## Adjusting biaxial strain in the (001) plane to reach a target strain normal to the plane in Al2O3 (Pna2_1)

For Al2O3 (Pna2_1), the biaxial strain in the (001) plane is sought at which the strain normal to the plane equals -0.667 % to within 0.100 %. The strain normal to the plane is calculated with r2SCAN+D3(BJ)-ATM using the unnamed code. The accessible settings are limited to -2, -1, +1 and +2 %, and the answer is therefore confined to these values.

The initial run at -1 % returned 0.690 %.

Given that a crystal that is stretched in a plane usually gets thinner across it, a value that is too high indicates on which side the next setting should lie. Accordingly, +1 % was chosen and gave -0.698 %. This result falls within the accepted tolerance around the target of -0.667 %. No further setting was tested.